Which of 10 crystals that contain cadmium has a transverse speed of sound of 2.344 km/s, within 0.050 km/s? We calculate transverse speed of sound for one candidate at a time, at the MACE-MPA-0+D3(BJ) level with MACE 0.3.16.

For every candidate, mean atomic mass is known in advance:

| candidate | structure | mean atomic mass (u) |
|---|---|---|
| Al2CdTe4 | spinel | 97 |
| ZnCdHgTe3 | Cm | 127 |
| ZnCdHg2Te4 | Pmm2 | 136 |
| MgZnCd2Te4 | Cm | 103 |
| Zn5CdSe2S4 | P3m1 | 60 |
| Cd5Hg3Te6SeS | P1 | 128 |
| MgZnCdS3 | P3m1 | 50 |
| Zn2Be3Cd2S7 | R3m | 43 |
| Zn2Cd2GeSnO8 | Pmm2 | 48 |
| Zn3CdO4 | R3m | 47 |

The choice of candidates relies on a trend from earlier results for crystals that contain cadmium: a higher mean atomic mass mostly goes with a lower transverse speed of sound. First in line is Al2CdTe4, with a transverse speed of sound of 1.718 km/s. Next is Zn2Cd2GeSnO8, whose mean atomic mass of 48 u is lower. Its result is 2.756 km/s. A straight line through the last two results puts the target at a mean atomic mass of about 67 u. Closest among those left is Zn5CdSe2S4 (60 u), which gives 2.328 km/s. This identifies the crystal sought, which concludes the search.